# Search of crystals of four elements for a target minimum direct gap

Candidates: 16 crystals of four elements. The minimum direct gap of each is calculated in turn with r2SCAN in the unnamed code until one reaches 2.0 eV within 0.1 eV.

Known mean nearest-neighbour distances of the candidates, from earlier calculations, are as follows.

| candidate | mean nearest-neighbour distance (Å) |
|---|---|
| HfZn2SiO6 (R3) | 1.859 |
| NaCa2V3O10 (P4/mmm) | 1.939 |
| CaCdGeP2 (P6_3mc) | 2.588 |
| AlGaSbAs (Pmm2) | 2.529 |
| Zn2GaPN4 (I-4) | 1.786 |
| Al2GaBN4 (Pm) | 1.738 |
| BaHf2SnO6 (P4/mmm) | 2.246 |
| CdHClO (P6_3mc) | 1.730 |
| ZrHf2SnSe8 (I-42m) | 2.620 |
| Zn3CdSeS3 (Cm) | 2.369 |
| CsCuMoS4 (F-43m) | 2.479 |
| Ba3Zr2HfO9 (P-3m1) | 2.268 |
| HfTi2Pb3O9 (Pmm2) | 2.019 |
| Cs2NaInF6 (Fm-3m) | 2.329 |
| Zr2TiSiO8 (Cmmm) | 1.886 |
| ZrHf2SnO8 (Pmm2) | 2.048 |

For crystals of four elements, earlier results show that those with a larger mean nearest-neighbour distance mostly have a smaller minimum direct gap. The next candidate is chosen on this basis. The search starts with CdHClO, which gives 3.1 eV. The result is above the target, so the next candidate has a larger mean nearest-neighbour distance: NaCa2V3O10, at 1.939 Å. It gives 0.9 eV. Joining the last two results by a straight line gives a mean nearest-neighbour distance of roughly 1.835 Å for the target. The closest candidate left is HfZn2SiO6, with 1.859 Å. It gives 4.2 eV. A straight line through the last two results places the target at a mean nearest-neighbour distance of about 1.912 Å. Of the remaining candidates, Zr2TiSiO8 is nearest, at 1.886 Å, and gives 2.1 eV. The target of 2.0 eV is met by this crystal, and the search stops here.